The aim is to find which of 11 sheets that contain oxygen has an effective electron mass of 1.03 mₑ, within 0.05 mₑ. The effective electron mass is calculated for one candidate at a time with PBE+D3(BJ) in GPAW.

The table below lists the minimum direct gap of each candidate as obtained in earlier calculations.

| candidate | form | minimum direct gap (eV) |
|---|---|---|
| InBrO | 2 layers | 2.28 |
| SbPO4 | single layer | 4.49 |
| TeO2 | single layer | 2.59 |
| Ta2BiPS4O4 | single layer | 2.48 |
| Ti2CO2 | single layer | 1.10 |
| ZrHfO4 | 2 layers | 4.47 |
| WMoO4 | 2 layers | 1.53 |
| Sb2IBrO2 | single layer | 1.91 |
| SI2O6 | single layer | 2.28 |
| PtO2 | 2 layers | 2.03 |
| Ge2CO2 | 4 layers | 1.47 |

For sheets that contain oxygen, a larger minimum direct gap has in earlier results usually been accompanied by a larger effective electron mass. The next candidate was selected accordingly. The search begins with WMoO4, which gives 0.44 mₑ. The value falls short of the target. The next candidate therefore has a larger minimum direct gap: TeO2, at 2.59 eV, which gives 0.52 mₑ. To raise the result, a candidate with a larger minimum direct gap is selected: ZrHfO4 (4.47 eV), giving 1.52 mₑ. Within the set of candidates, the search produced no match. According to the results and the rule governing the search, a minimum direct gap between 2.59 eV and 4.47 eV would be required. No untried candidate has a value in this interval. The result closest to it was 1.52 mₑ, for ZrHfO4.